Candidate crystals of space group P3m1 for a prescribed density

The question is which of 9 crystals of space group P3m1 has a density of 3.37 g/cm³, to within 0.08 g/cm³. Candidates are calculated one after the other with MS1 in VASP. The table below lists the candidates together with their mean atomic mass, which is already known.

| candidate | mean atomic mass (u) |
|---|---|
| Ga6SbAs3P2 | 69 |
| Al6SbAs3P2 | 48 |
| YBiO3 | 69 |
| MgCdS2 | 50 |
| BeCdTeSe | 82 |
| ZnBeTeSe | 70 |
| MgZn3S4 | 44 |
| MgZn3Se4 | 67 |
| In6SbAs3P2 | 91 |

Among crystals of space group P3m1, the mean atomic mass and the density mostly rise together, according to earlier results. The search uses this relation. The search starts with BeCdTeSe, which gives 5.32 g/cm³. Since the result is too high, a candidate with a lower mean atomic mass is chosen. MgZn3Se4 has a mean atomic mass of 67 u and gives 4.66 g/cm³. The value exceeds the target, so the search moves to a lower mean atomic mass. The next candidate, MgCdS2, has 50 u. It yields 3.43 g/cm³. This is the crystal that was looked for. No further candidate needs to be examined.